## Finding the right ionisation energy among films with (11-20) faces

We search 14 films with (11-20) faces for an ionisation energy of 5.53 eV, within 0.10 eV, calculating one candidate after another with HSE06@PBE as implemented in GPAW. The crystal structures had been relaxed beforehand with r2SCAN. From earlier calculations, we have the following values of band gap for the candidates.

| candidate | crystal structure | film | band gap (eV) |
|---|---|---|---|
| Cs2O(11-20) | R-3m | 14.4 Å | 2.074 |
| AgHF2(11-20) | R-3m | 7.4 Å | 3.949 |
| Mg3HgSe2S2(11-20) | P3m1 | 6.2 Å | 3.004 |
| Al2SbP(11-20) | P3m1 | 18.4 Å | 1.293 |
| AlGa2AsP2(11-20) | P3m1 | 5.9 Å | 1.121 |
| CdPbSeS(11-20) | P3m1 | 4.1 Å | 1.433 |
| InAlSb2(11-20) | R3m | 11.2 Å | 1.113 |
| MgCdS2(11-20) | R-3m | 3.8 Å | 2.494 |
| Zn2TeSe(11-20) | P3m1 | 6.3 Å | 2.943 |
| MgSe(11-20) | wurtzite | 8.4 Å | 3.786 |
| MgHg2S3(11-20) | P3m1 | 4.1 Å | 2.753 |
| AlInO3(11-20) | R3c | 10.3 Å | 3.379 |
| GaAlAs2(11-20) | P3m1 | 8.0 Å | 2.143 |
| Cd2PI(11-20) | P3m1 | 8.7 Å | 2.064 |

The choice is guided by earlier results for films with (11-20) faces: those whose band gap is larger mostly have an ionisation energy that is higher.

1. We begin with Zn2TeSe(11-20), whose ionisation energy comes out as 6.18 eV.
2. Too high, so a smaller band gap is called for. The next choice is MgCdS2(11-20), at 2.494 eV, and it yields 6.28 eV.
3. Against the rule of thumb, the result for MgCdS2(11-20) moved away from the target, so the band gap is clearly not all that counts. The search continues. With the result above the target, we try Cd2PI(11-20), whose band gap of 2.064 eV is smaller. Its result is 5.75 eV.
4. The last result is too high, which points to a crystal with a smaller band gap. For CdPbSeS(11-20), with 1.433 eV, we get 5.58 eV.

That makes it the crystal the search was after, and it ends after four runs.